Using CP2K and PBEsol, we look for the biaxial strain in the (001) plane at which the calculated mean nearest-neighbour distance of TiFe2Sn (Heusler) equals 2.6089 Å, allowing a deviation of 0.0010 Å. Only -1, -0.5, 0, +0.5 and +1 % are available as settings for the runs, and any answer must be chosen from among them.

The first calculation, at 0 %, yields 2.6027 Å. Our current result is too low, and we know that stretching a crystal usually moves its atoms apart. This tells us which side of the range to search, and the next run, with +1 %, gives 2.6141 Å. A straight line through the last two runs reaches the target at about +0.54 %. The nearest available setting is +0.5 %, and it gives 2.6083 Å. This result is within the tolerance, which completes the search.